At what biaxial strain in the (001) plane does TiNbC2 (P4/mmm) have a Fermi velocity of 6.811 ×10⁵ m/s, to within 0.020 ×10⁵ m/s? I find out with calculations in VASP, using r2SCAN. The structures used here had been relaxed beforehand with PBEsol, not with the method of the calculations themselves. I can only run calculations at the following settings: 0, +1.5, +3 and +4.5 %.

I start at +3 % and obtain 6.626 ×10⁵ m/s.
That is too low, and one run does not show which way to go, so I make a second run at +1.5 %. It gives 6.725 ×10⁵ m/s.
The linear estimate through the last two points is +0.2 %. Taking the nearest available setting, 0 %, I obtain 6.820 ×10⁵ m/s.
With this value inside the tolerance, the search is complete after three runs.